Which of 10 crystals of space group Fm-3m has a volume per atom of 33.409 Å³, within 0.600 Å³? To find out, the volume per atom is calculated for one candidate at a time with PET-MAD-S 1.6 in UPET 0.3.1. We already have the mean atomic mass for all candidates, and it is listed below.

| candidate | mean atomic mass (u) |
|---|---|
| Cs2TeBrF6 | 59 |
| Na6CdCl8 | 36 |
| Cs2InAgBr6 | 97 |
| Cs2CaZnBr6 | 85 |
| Rb2LaAgCl6 | 63 |
| Cu3Sn | 77 |
| CaZrF6 | 31 |
| Cs2YAuCl6 | 76 |
| Li6CdCl8 | 29 |
| K6CdCl8 | 42 |

The choice of candidates is guided by what earlier results show for crystals of space group Fm-3m, namely that those with a higher mean atomic mass mostly have a larger volume per atom.

For the first candidate, Rb2LaAgCl6, the volume per atom is found to be 32.443 Å³. Being below the target, the result points toward a higher mean atomic mass, so we calculate Cs2YAuCl6 (76 u) and find 30.885 Å³. The calculation for Cs2YAuCl6 goes against the rule of thumb, since the result moved away from the target. Other factors besides the mean atomic mass matter, but we continue the search. Because the last value is too low, the next candidate should have a higher mean atomic mass. Cs2CaZnBr6, at 85 u, is chosen and yields 33.077 Å³. This is within the tolerance around the target of 33.409 Å³, so the crystal sought has been found.